# Target in-plane stress of ZnCd3O4 (P-43m): scan over biaxial strain in the (111) plane

The in-plane stress of ZnCd3O4 (P-43m) was to be brought to -1.430 GPa, within 0.100 GPa, by choice of the biaxial strain in the (111) plane. The runs used PBE in Quantum ESPRESSO. Runs were possible only at the following settings: -1, -0.5, +0.5 and +1 %.

The first run, at +0.5 %, gave 0.646 GPa. With the value so far too high, the search moved to the side indicated by the physics, because more stretching needs more tensile stress. The run at -1 % gave -1.373 GPa. The result fell within the tolerance, and no further runs were needed.